For Zr5Hf3N8 (P-6m2), the question is which strain along [0001] under uniaxial stress gives a mean nearest-neighbour distance of 2.244 Å within 0.001 Å. It is answered with LDA calculations, run in VASP 6.6.1. The choice is limited to -1.5, -0.75, 0, +0.75 and +1.5 %, since these are the only settings at which runs can be made.

At 0 %, the first run yields 2.247 Å. Here the value is too high, and stretching a crystal usually moves its atoms apart. This points to -0.75 % as the next setting, which yields 2.244 Å. This is within the tolerance of the target, so the search ends after two runs.